Finding the strain along [1-100] under uniaxial stress that gives MoP (WC type) a chosen density

We want the strain along [1-100] under uniaxial stress at which MoP (WC type) has a density of 7.484 g/cm³, within 0.005 g/cm³. To find it, runs are made with PBEsol in GPAW. A run may be requested at -1.5, -0.75, 0, +0.75 and +1.5 %, but not at any other setting.

At 0 %, the starting point, the result is 7.441 g/cm³. So far the result is too low. Given that stretching a crystal usually lowers its density, the setting on the side indicated is -0.75 %, and it yields 7.470 g/cm³. That was a move in the right direction, though not a large enough one. Going further, to -1.5 %, gives 7.497 g/cm³. The search ends without a setting that fits. Between -1.5 % and -0.75 %, which sit next to each other among the available settings, the results bracket 7.484 g/cm³ but both miss the tolerance. The nearer one is -1.5 %, giving 7.497 g/cm³, and a straight-line estimate places the target at about -1.14 %.